**Target formation energy among crystals of space group Pm**

It is to be determined which of 11 crystals of space group Pm reaches a formation energy of -0.558 eV/atom, with a tolerance of 0.020 eV/atom. The calculations are run one candidate at a time in GPAW 26.7.0, with PBE+D3(BJ).

Values of mean nearest-neighbour distance, known for each candidate from previous calculations, are summarised in the following table.

| candidate | mean nearest-neighbour distance (Å) |
|---|---|
| Mo2SeS3 | 2.4174 |
| TaNbPt2Se7S | 2.5022 |
| Ta2Mo2Se3S5 | 2.4532 |
| Nb3SnSe2S6 | 2.4832 |
| TiMoTe2Se2 | 2.5957 |
| ZrHf3Se3S5 | 2.5727 |
| HfSnTe2S2 | 2.6574 |
| Bi3SbS4Br4 | 2.7417 |
| Bi2SbAsTe5Se | 2.9500 |
| ZrPtTe2Se2 | 2.6130 |
| AlGaIn2Te2Se2 | 2.5836 |

For crystals of space group Pm, earlier results indicate that the formation energy is mostly higher when the mean nearest-neighbour distance is larger. This trend was applied when selecting candidates.

The search is started with Nb3SnSe2S6. Its formation energy is found to be -0.827 eV/atom.

The result is below the target. TiMoTe2Se2, whose mean nearest-neighbour distance is larger (2.5957 Å), is calculated next, and -0.567 eV/atom is obtained.

With this, the sought crystal is found, and no further candidates were calculated.